## Locating the strain along [111] under uniaxial stress at which Li2Se (antifluorite) attains a required mean nearest-neighbour distance

To identify the strain along [111] under uniaxial stress giving a mean nearest-neighbour distance of 2.568 Å (tolerance 0.002 Å) for Li2Se (antifluorite), we performed PBEsol calculations in GPAW 26.7.0 at several settings. Runs are available at -2, -1, 0, +1 and +2 % and at no other settings.

We began at 0 %, which yields 2.588 Å. Because stretching a crystal usually moves its atoms apart, a result that is too high points towards -1 %. The calculation at that setting gives 2.569 Å. As this falls within the tolerance, the search stops, having taken two runs in total.